For ScN (rock salt) we are looking for the thickness of a film with (001) faces that gives a minimum direct gap of 0.308 eV, with a tolerance of 0.009 eV. The calculations use r2SCAN in the unnamed code. The settings we can run are 6.8, 11.3, 15.8 and 20.3 Å, and those are the only ones available to us.

We begin at 15.8 Å, which gives 0.333 eV.

The value is above the target, and one point doesn't show us the direction. A second run at 11.3 Å gives 0.388 eV.

That step went the wrong way, so we go to the other side, to 20.3 Å. It gives 0.311 eV.

That is within the tolerance of the target, so the search ends here.